### Search for the biaxial strain in the (001) plane that gives Mg2SiO4 (spinel) a target density

The question is at which biaxial strain in the (001) plane the density of Mg2SiO4 (spinel) reaches 3.41 g/cm³, within 0.01 g/cm³. Calculations with rigid-ion Morse in LAMMPS answer it. Calculations can be performed at -1.6, -0.8, 0, +0.8 and +1.6 % and at no other setting.

At 0 %, the first run gives 3.45 g/cm³.

Status: the value is too high. Known relation: stretching a crystal usually lowers its density. Next setting: +0.8 %. Result: 3.42 g/cm³.

This lies within the tolerance. The search ends after two runs.